We seek the biaxial strain in the (001) plane for which the density of KLiNb2O6 (C2) equals 3.822 g/cm³ within 0.009 g/cm³. The calculations are done with PET-MAD-S 1.6 using UPET 0.3.1. The set of possible settings was limited to 0, +0.8, +1.6 and +2.4 %.

At 0 %, the calculation yields 3.935 g/cm³. The value obtained so far is too high. Since stretching a crystal usually lowers its density, the search moves to +1.6 %. This run gives 3.817 g/cm³. The result falls within the tolerance. In total, the search took two runs.